Calculations at the PBEsol+D3 level in SIESTA are used here to find at which strain along [1-100] under uniaxial stress the band gap of MgSiO3 (R32) equals 4.549 eV, within 0.020 eV. Relaxation of the structures had been done with PBE before this step. Runs are possible only at the following settings: -2.4, -1.2, 0, +1.2 and +2.4 %.

A first run at 0 % comes out at 4.675 eV. The result lies above the target. To find out which way to move, a second run is made at +1.2 %, giving 4.585 eV. Going further in the same direction, the run at +2.4 % gives 4.490 eV. At this point the search stops with no setting inside the tolerance. For the neighbours +1.2 % and +2.4 % the results enclose 4.549 eV, and the nearer one is +1.2 %, with 4.585 eV. Drawing a straight line between the two results gives about +1.7 % for the target.